Which of 14 crystals that contain gold has a density of 10.712 g/cm³, within 0.300 g/cm³? The density is calculated with SevenNet-0 in SevenNet 0.13.0, one candidate at a time. The candidates, with their known mean atomic mass:

```
candidate         structure  mean atomic mass (u)
Cs2AgAuO2              Amm2                100.44
FeNiAuPt               Pmmm                126.65
Zr2AuBiO6            P4/mmm                 68.44
YTlAgAuO4              P3m1                 82.77
TlAuSnF6               P3m1                 70.45
ErAuSn         half-Heusler                160.98
Co2Cu2AgAuSn2          Pmmm                 98.40
NiAu2Sn3               R-3c                134.79
FeAuSO                 Cmme                 75.22
In2Ni3Au               I4mm                100.45
CuAuSn8                C222                121.02
LuAuSn         half-Heusler                163.55
AuSb2              fluorite                146.83
Au3Pt            Cu3Au type                196.50
```

The choice is guided by earlier results for crystals that contain gold: where the mean atomic mass is higher, the density is mostly higher as well. First candidate: TlAuSnF6, giving 7.069 g/cm³. Too low, hence a higher mean atomic mass. CuAuSn8, at 121.02 u, gives 7.894 g/cm³. The result is too low, so AuSb2 follows, with a higher mean atomic mass of 146.83 u. It yields 8.981 g/cm³. By a straight line through the last two results, the target lies at a mean atomic mass of about 187.93 u. Au3Pt (196.50 u) is nearest and yields 18.748 g/cm³. The last two results, joined by a straight line, reach the target at a mean atomic mass of about 155.63 u. Of the remaining crystals, ErAuSn with 160.98 u is closest. It gives 10.622 g/cm³. This crystal meets the target 10.712 g/cm³ within the tolerance and ends the search after five runs.